The question is which of 11 crystals that contain nitrogen has a minimum direct gap of 3.19 eV, to within 0.10 eV. We answer it with vdW-DF-cx calculations in VASP 6.6.1, one candidate at a time. Before these calculations, the crystal structures are relaxed with r2SCAN. We list the known mean atomic mass of all candidates below.

\begin{tabular}{lrr}
\hline
candidate & structure & mean atomic mass (u) \\
\hline
YScIn2N4 & Cm & 52 \\
InAlN2 & C2/m & 42 \\
GaAlN2 & C2/m & 31 \\
AgC2N3 & Cmcm & 29 \\
AlB5N6 & P3m1 & 14 \\
ScAl5N6 & C2/m & 22 \\
YAlN2 & C2/m & 36 \\
HfSi5N8 & Pm & 31 \\
Sc3Al2GaN6 & Amm2 & 29 \\
ScAlN2 & C2/m & 25 \\
Si5GeN8 & Pm & 23 \\
\hline
\end{tabular}

For crystals that contain nitrogen, earlier results link a higher mean atomic mass to a smaller minimum direct gap in most cases, which directs the search.

The first candidate, YAlN2, gives 0.62 eV.

The value falls short of the target, and we choose ScAl5N6, whose mean atomic mass is lower at 22 u. It gives 3.19 eV.

The result identifies this crystal as the one sought.